# Screening crystals of space group R-3m for a target formation energy

Which of 12 crystals of space group R-3m reaches a formation energy of -1.5691 eV/atom within 0.1000 eV/atom? We answer this by calculating each candidate in turn with r2SCAN in VASP.

From earlier calculations, the mean nearest-neighbour distance of each candidate is known:

| candidate | mean nearest-neighbour distance (Å) |
|---|---|
| HfAu3 | 2.84 |
| Zn2AlGa3O8 | 1.95 |
| Hf2Cr3CN4 | 2.17 |
| Sc3AlCd2O8 | 2.04 |
| Zr2Hf3N5 | 2.25 |
| Sc4GaN5 | 2.22 |
| Ti4CN3 | 2.12 |
| YNi3 | 2.53 |
| LiHF2 | 1.35 |
| CoAgO2 | 2.08 |
| FePd | 2.67 |
| Sr3Nb2O8 | 1.99 |

Earlier results for crystals of space group R-3m show that those with a larger mean nearest-neighbour distance mostly have a higher formation energy. This guides the choice of candidates.

1. We begin with YNi3, which gives -0.3647 eV/atom.
2. Since the value lies above the target, we choose a smaller mean nearest-neighbour distance and calculate CoAgO2 (2.08 Å), which gives -0.9133 eV/atom.
3. The result exceeds the target. We therefore pick Sr3Nb2O8, whose mean nearest-neighbour distance is smaller at 1.99 Å, and obtain -3.1900 eV/atom.
4. From a linear estimate, the target lies at a mean nearest-neighbour distance of about 2.05 Å. Among the candidates left, Sc3AlCd2O8 is closest with 2.04 Å, giving -3.0137 eV/atom.

After four runs, the search ends without a match. The results so far and the search rule place the mean nearest-neighbour distance of the wanted crystal between 2.04 Å and 2.08 Å, yet none of the untried candidates falls in that range. The closest result belongs to CoAgO2, at -0.9133 eV/atom.